**Searching crystals of the Cu3Au type for a target Young's modulus**

The target is a Young's modulus of 98.41 GPa, within 6.00 GPa. The candidates are 11 crystals of the Cu3Au type. Each is calculated in turn with SevenNet-l3i5 in SevenNet.

Each candidate's volume per atom was calculated before. The values are listed here.

| candidate | volume per atom (Å³) |
|---|---|
| AgPt3 | 16.10 |
| Pt3Sn | 16.79 |
| VIr3 | 14.16 |
| FePd3 | 14.81 |
| ScGa3 | 17.53 |
| ScIn3 | 23.34 |
| Zn3Mo | 14.73 |
| Ni3Sb | 12.91 |
| MnZn3 | 13.99 |
| TaCo3 | 12.07 |
| ScAl3 | 17.44 |

Among crystals of the Cu3Au type, a larger volume per atom mostly goes with a lower Young's modulus. Earlier results show this. We use it to pick the next candidate. We start with ScGa3. The result is 52.86 GPa. Too low. The next candidate needs a smaller volume per atom. We take AgPt3, at 16.10 Å³. The result is 138.48 GPa. The linear estimate from the last two results is a volume per atom of about 16.77 Å³. The closest remaining candidate is Pt3Sn, with 16.79 Å³. Its result is 118.79 GPa. A linear estimate asks for a volume per atom of about 17.50 Å³. Of the remaining crystals, ScAl3 is nearest, with 17.44 Å³. This gives 92.76 GPa. This matches the target of 98.41 GPa. The crystal sought is found after four runs.